Which of these 9 sheets that contain sulfur has a minimum direct gap of 2.0 eV, within 0.1 eV? We find out by calculating minimum direct gap for one candidate after another with LDA in SIESTA 5.4.2. For each candidate, the mean nearest-neighbour distance is already known from earlier calculations, as shown in the table.

```
candidate          form  mean nearest-neighbour distance (Å)
GaIn3S4        2 layers                                 2.44
Sn3Se5S        2 layers                                 2.67
Hf2SnS6    single layer                                 2.50
Sb2TeSeS       2 layers                                 2.86
Ga2SeS     single layer                                 2.39
GaInS2     single layer                                 2.42
W2MoSe3S3  single layer                                 2.43
Sc2Pb2S5   single layer                                 2.67
GeS        single layer                                 2.39
```

In sheets that contain sulfur, the trend from earlier results is that the minimum direct gap is mostly smaller where the mean nearest-neighbour distance is larger. We'll let that guide the choice.

The first candidate is GaInS2, which gives 2.3 eV.

The value being too high, the search turns to Hf2SnS6, which has a larger mean nearest-neighbour distance (2.50 Å). Its calculated value is 1.4 eV.

From a straight line through the last two results, the target sits at about 2.45 Å in mean nearest-neighbour distance. Nearest of the remaining candidates is GaIn3S4 (2.44 Å), which gives 1.5 eV.

Too low. Next is W2MoSe3S3, whose mean nearest-neighbour distance is smaller at 2.43 Å, and it gives 1.8 eV.

Think of it as a window on mean nearest-neighbour distance, from 2.42 Å up to 2.43 Å. The results so far, together with the rule behind the search, say the crystal for 2.0 eV belongs in there. No candidate we still have untried is inside the window. W2MoSe3S3 is the closest, with 1.8 eV.